Using r2SCAN in GPAW, we searched for the biaxial strain in the (001) plane at which the band gap of Cs2PdI6 (I4/mmm) came to 0.44 eV, within 0.01 eV. All crystals had first been relaxed with PBEsol, and these structures were then used for the calculations. The only settings at which runs could be carried out were -1, -0.5, 0, +0.5 and +1 %.

A first run was made at 0 %. It gave 0.37 eV. The value was below the target. Since one run could not show the direction, a second run was made at -0.5 %, which gave 0.33 eV. A straight line through the last two runs reached the target at about +0.88 %. The nearest available setting was +1 %, which gave 0.44 eV. This met the target of 0.44 eV within the tolerance, so the search was complete.